Calculations with vdW-DF-cx in SIESTA are used to find, among 9 crystals of space group R3m that contain sulfur, one whose band gap is 0.43 eV within 0.05 eV. Candidates are taken one at a time.

Known values of mean atomic mass for the candidates are as follows.

<table>
<tr><th>candidate</th><th>mean atomic mass (u)</th></tr>
<tr><td>ZnPbS2</td><td>84.17</td></tr>
<tr><td>MoTeS</td><td>85.20</td></tr>
<tr><td>Be3CdTe2S2</td><td>57.35</td></tr>
<tr><td>GaInS2</td><td>62.17</td></tr>
<tr><td>Mg5Zn3Se7S</td><td>56.41</td></tr>
<tr><td>ReMoS4</td><td>68.40</td></tr>
<tr><td>ZnHgSeS</td><td>94.25</td></tr>
<tr><td>Be3HgTe2S2</td><td>68.37</td></tr>
<tr><td>MgPbS2</td><td>73.91</td></tr>
</table>

Among crystals of space group R3m that contain sulfur, a higher mean atomic mass has mostly gone with a smaller band gap in earlier results, and the choice of candidates is guided by this. For MgPbS2, the first candidate, the band gap comes out at 1.26 eV. The value is too high. A crystal with a higher mean atomic mass is taken next, ZnHgSeS (94.25 u), and gives 0.32 eV. Too low, so the search moves to a lower mean atomic mass. MoTeS, at 85.20 u, yields 0.42 eV. The search therefore ends here, after three runs, with this crystal as the answer.